**Matching a desired density within crystals of the NiAs type that contain arsenic**

A density of 5.7 g/cm³, within 0.1 g/cm³, was sought among 10 crystals of the NiAs type that contain arsenic by calculating one candidate at a time with r2SCAN in VASP 6.6.1. The mean atomic mass of each candidate is already known and is listed below.

<table>
<tr><th>candidate</th><th>mean atomic mass (u)</th></tr>
<tr><td>TiAs</td><td>61.4</td></tr>
<tr><td>BAs</td><td>42.9</td></tr>
<tr><td>CoAs</td><td>66.9</td></tr>
<tr><td>GaAs</td><td>72.3</td></tr>
<tr><td>MnAs</td><td>64.9</td></tr>
<tr><td>CrAs</td><td>63.5</td></tr>
<tr><td>NiAs</td><td>66.8</td></tr>
<tr><td>ScAs</td><td>59.9</td></tr>
<tr><td>NbAs</td><td>83.9</td></tr>
<tr><td>MoAs</td><td>85.4</td></tr>
</table>

Among crystals of the NiAs type that contain arsenic, a higher mean atomic mass has been found in earlier results to go mostly with a higher density, and the choice of candidates was guided accordingly. The first candidate is NiAs, whose density was calculated as 7.9 g/cm³. This result is too high, so a candidate with a lower mean atomic mass was taken next: BAs, with a mean atomic mass of 42.9 u. It gave 5.7 g/cm³. The result matches the target of 5.7 g/cm³, and the search among the crystals was ended.